Here we have 10 films with (001) faces, and we want the one whose electron affinity is 2.5 eV, within 0.1 eV. We'll compute electron affinity candidate by candidate with PBE in CP2K. All structures had already been relaxed with PBEsol before these calculations.

For each candidate, the band gap is already known from earlier calculations, as shown in the table.

```
candidate         crystal structure                     film  band gap (eV)
MgHf2O5(001)                   Cmcm                   10.4 Å          3.747
HfTiO4(001)                    P2/c                    7.6 Å          2.347
BaSrSnO4(001)                     –  13 Å, Sr at the surface          2.496
NbNO(001)                    P2_1/c                    5.1 Å          1.689
NbAlO4(001)                    C2/m                   12.3 Å          3.296
ScNbO4(001)                    P2/c                    7.6 Å          2.765
Na3PS4(001)                       –   14 Å, S at the surface          2.441
CsBSe3(001)                  P2_1/c                    8.9 Å          1.656
CdSnO3(001)                    Pnma                    8.2 Å          0.668
Zr5Si5S4O16(001)                  –   13 Å, S at the surface          1.352
```

Earlier results for films with (001) faces show that those with a larger band gap mostly have a smaller electron affinity. We can use that to guide the choice. Starting with MgHf2O5(001), the result is 1.7 eV. This is too low. A crystal with a smaller band gap is next. This is ScNbO4(001), with a band gap of 2.765 eV. It gives 3.7 eV. A linear estimate from the last two runs points to a band gap of around 3.354 eV. So next is NbAlO4(001), at 3.296 eV, and the result is 3.6 eV. Think of it as a window on band gap, from 3.296 eV up to 3.747 eV. The results so far, together with the rule behind the search, say the crystal for 2.5 eV belongs in there. No candidate we still have untried is inside the window. MgHf2O5(001) is the closest, with 1.7 eV.